### Search over pressure for a chosen density of ReSeS (P6_3mc)

This search sought the pressure giving ReSeS (P6_3mc) a density of 9.33 g/cm³, within 0.03 g/cm³. All runs used rev-vdW-DF2 with VASP. Runs were possible only at 0, 1, 2, 3 and 4 GPa.

The first run, at 0 GPa, gave 8.89 g/cm³. The value so far was too low. Since pressure raises the density, the next run used 1 GPa, which gave 9.06 g/cm³.

A straight line through the last two runs reached the target at about 2.6 GPa. The nearest available setting, 3 GPa, gave 9.35 g/cm³. The result fell inside the tolerance, so no further runs were made. The search took three runs.